Calculations with PBE in GPAW 26.7.0 serve to locate the biaxial strain in the (10-10) plane at which Si (P6_3/mmc) reaches a strain normal to the plane of 0.243 %, within 0.050 %. The available settings were limited to -1, -0.5, +0.5 and +1 %.

Starting at +0.5 %, the calculation gives -0.225 %. So far the result is too low, and because a crystal that is stretched in a plane usually gets thinner across it, the search moves to -0.5 %. There the calculation gives 0.232 %. With this value inside the tolerance, the search stops after two runs.